Which biaxial strain in the (001) plane gives ZrTi3O8 (P-4m2) the wanted strain normal to the plane

At which biaxial strain in the (001) plane does ZrTi3O8 (P-4m2) reach a strain normal to the plane of -2.16 %, to within 0.30 %? This is settled by rigid-ion Morse calculations run in LAMMPS. Of all possible settings, only -2.4, -1.2, +1.2 and +2.4 % can be used in a run.

Run 1, at +1.2 %, comes out at -1.20 %. Because a crystal that is stretched in a plane usually gets thinner across it, a value that is too high means stepping toward +2.4 %. Result: -2.25 %. This meets the tolerance. Search finished.